Among 10 films that contain cadmium, a crystal is sought whose ionisation energy lies within 0.04 eV of 5.02 eV. The ionisation energy is obtained candidate by candidate from PBE+D3(BJ) calculations in SIESTA 5.4.2.

The table below records the band gap of the candidates, taken from earlier calculations.

| candidate | crystal structure | film | band gap (eV) |
|---|---|---|---|
| MgCdSeS(11-20) | P3m1 | 8.3 Å | 2.5 |
| HgCdTe2(11-20) | R3m | 9.2 Å | 1.2 |
| CdS(10-10) | wurtzite | 7.2 Å | 1.8 |
| ZnCdTe2(11-20) | R3m | 9.0 Å | 1.8 |
| CdHgS2(11-20) | P3m1 | 8.4 Å | 1.6 |
| ZnCdO2(11-20) | R3m | 5.0 Å | 1.2 |
| Cd2SeS(11-20) | P3m1 | 8.6 Å | 1.9 |
| CdSe(11-20) | wurtzite | 4.3 Å | 2.3 |
| CdZnS2(11-20) | R3m | 4.0 Å | 2.6 |
| Zn2Cd2TeS3(11-20) | – | 8 Å, Te at the surface | 2.4 |

Earlier results for films that contain cadmium show that those with a larger band gap mostly have a higher ionisation energy, and this guides the choice of candidates. The search started from CdZnS2(11-20), for which the calculated ionisation energy is 6.16 eV. As the value is too high, the search moved to a smaller band gap, taking HgCdTe2(11-20) (1.2 eV). The outcome was 5.04 eV. This crystal meets the requirement, and the search is accordingly closed.